Screening crystals of space group Amm2 for a target volume per atom

Among 14 crystals of space group Amm2, I look for one with a volume per atom of 31.564 Å³, within 0.800 Å³, calculating one candidate at a time with r2SCAN in the unnamed code.

The table below lists the mean atomic mass of each candidate, which is already known.

<table>
<tr><th>candidate</th><th>mean atomic mass (u)</th></tr>
<tr><td>HfTi3O8</td><td>37.5</td></tr>
<tr><td>SrTi2SnO6</td><td>39.8</td></tr>
<tr><td>Hf2TiTaN2</td><td>102.3</td></tr>
<tr><td>TiTaSi4</td><td>56.9</td></tr>
<tr><td>ScVPb2O6</td><td>60.6</td></tr>
<tr><td>Nb2WCN2</td><td>68.3</td></tr>
<tr><td>Ga4SbAs3</td><td>78.2</td></tr>
<tr><td>RbKBa5Sr</td><td>112.4</td></tr>
<tr><td>Ga4SiSnO10</td><td>36.6</td></tr>
<tr><td>In2BrCl</td><td>86.2</td></tr>
<tr><td>Sr4Bi2PN</td><td>101.7</td></tr>
<tr><td>Ag5RhMo2</td><td>104.3</td></tr>
<tr><td>In4SbAs3</td><td>100.7</td></tr>
<tr><td>TiNb5AlRu7</td><td>89.1</td></tr>
</table>

The choice follows a trend from earlier results for crystals of space group Amm2: a higher mean atomic mass mostly comes with a larger volume per atom.

First comes TiNb5AlRu7. Its volume per atom is 15.269 Å³.

The value is too low. Next is RbKBa5Sr, with a higher mean atomic mass of 112.4 u, and it gives 69.234 Å³.

Going by a straight line through the last two results, the target lies near a mean atomic mass of 96.1 u. The closest remaining candidate is In4SbAs3, at 100.7 u, which gives 30.183 Å³.

A linear estimate places the target at a mean atomic mass near 101.1 u. Among the remaining crystals, Sr4Bi2PN with 101.7 u is closest. It gives 30.931 Å³.

This meets the target 31.564 Å³ within the tolerance, and the search ends with this crystal.